Worked example: choosing among crystals of three elements by density

Consider 8 crystals of three elements. Using PBE in VASP 6.6.1, we calculate the density candidate by candidate until one reaches 4.53 g/cm³ within 0.09 g/cm³. Each candidate is listed below together with its mean atomic mass, which is known beforehand.

| candidate | mean atomic mass (u) |
|---|---|
| PtTeSe3 (P4/mmm) | 111.9 |
| GaB2As3 (I-4m2) | 52.7 |
| HfSi3O8 (P3m1) | 32.6 |
| RbVO2 (P4/mmm) | 42.1 |
| Zr3SiO8 (P-43m) | 35.8 |
| Na3RuOs (P6/mmm) | 72.1 |
| Ca2SiN2 (P4/mbm) | 27.3 |
| CaCdF4 (P4/mmm) | 38.1 |

To guide the choice, we use what earlier results for crystals of three elements show, namely that a higher mean atomic mass usually comes with a higher density.

For GaB2As3, our first candidate, the result is 5.18 g/cm³. We are above the target and therefore move to a lower mean atomic mass. For CaCdF4, at 38.1 u, we find 4.55 g/cm³. This crystal is therefore the one we were looking for.